This search looked for the strain along [100] under uniaxial stress that brought the volume per atom of MnFeCo2Ni4 (Pmm2) to 11.25 Å³, with a tolerance of 0.01 Å³, using PBE in the unnamed code. The set of settings at which runs could be made was restricted to -2, -1, 0, +1 and +2 %.

Starting at 0 %, the calculated value was 11.22 Å³. The current value was too low, and stretching a crystal usually gives it more volume. Accordingly, +2 % was chosen as the next setting. Its run gave 11.30 Å³.

A linear estimate from the last two runs put the target at about +0.7 %, so the next run was made at the nearest available setting, +1 %. It gave 11.26 Å³. This met the tolerance, and no further runs were needed. In total, three runs were made.